At what strain along [110] under uniaxial stress does the mean nearest-neighbour distance of Nb3Sb (Pm-3n) equal 2.7148 Å to within 0.0005 Å? This is determined by PET-MAD-S 1.6 calculations in UPET 0.3.1. Calculations are available only at the following settings: -1, 0, +1 and +2 %.

A first calculation at +2 % returns 2.7253 Å. It is known that stretching a crystal usually moves its atoms apart. With the present value too high, the next run uses 0 % and gives 2.7233 Å. The last step moved in the right direction but not far enough, so the next run is at -1 %, further on. It gives 2.7146 Å. The result lies within the tolerance, so the search ends here. By interpolation, the setting for exactly 2.7148 Å is about -0.98 %.